## Crystals of two elements: locating a target density

Among 13 crystals of two elements, the one sought has a density of 7.470 g/cm³, allowing 0.200 g/cm³. Its density is obtained candidate by candidate with PBEsol in VASP 6.6.1. Each candidate's mean atomic mass, known beforehand, is given in the following table.

```
candidate   structure  mean atomic mass (u)
BaIn2          P4/nmm                   122
MgCu2          P6/mmm                    50
Pd2Pb3          P-3m1                   167
EuTe        rock salt                   140
InCu3      Cu3Au type                    76
Al3Pt          P4/mmm                    69
LiS          P6_3/mmc                    20
Hf2Al          I4/mcm                   128
AgRu3          I4/mmm                   103
Ni2P            P-62m                    49
FeRu        CsCl type                    78
PtRu           P4/nmm                   148
HfCu             R-3m                   121
```

The choice is guided by earlier results for crystals of two elements: those with a higher mean atomic mass mostly have a higher density.

A first calculation, for LiS, yields 2.048 g/cm³.

With the result too low, FeRu is chosen for its higher mean atomic mass of 78 u. It returns 10.528 g/cm³.

A straight line through the last two results puts the target at a mean atomic mass of about 57 u. Of the remaining candidates, MgCu2 comes nearest (50 u) and gives 5.978 g/cm³.

Since the result falls short of the target, Al3Pt follows, its mean atomic mass being higher at 69 u. The result is 7.489 g/cm³.

Here the crystal that was looked for is found, and no further candidates are needed.